At which pressure does the maximum zone-centre phonon frequency without LO shift of SrTiO3 (cubic perovskite) come to 613.80 cm⁻¹, within 4.00 cm⁻¹? We answer this with calculations using PBEsol in Quantum ESPRESSO 7.5. The setup permits runs at 0, 4, 8, 12 and 16 GPa. No intermediate or further settings enter the calculation.

Starting at 0 GPa, we find 534.52 cm⁻¹. With the first setting at the edge of the range and its value too low, the search has only one direction to go. It proceeds to 8 GPa, which gives 581.14 cm⁻¹. The last two runs define a line that meets the target at roughly 13.6 GPa. We take the nearest setting, 12 GPa, and get 604.42 cm⁻¹. The last step goes the right way but not far enough, so we continue to 16 GPa. It gives 626.83 cm⁻¹. The target of 613.80 cm⁻¹ lies between the results for the neighbouring settings 12 GPa and 16 GPa, but neither result falls within the tolerance. The closest is 12 GPa with 604.42 cm⁻¹. A straight line between the two results reaches the target at about 13.7 GPa.

The table that follows gives the complete list of runs, ordered as we perform them.

```
pressure (GPa)  max. phonon at Γ, no LO shift (cm⁻¹)
0                                             534.52
8                                             581.14
12                                            604.42
16                                            626.83
```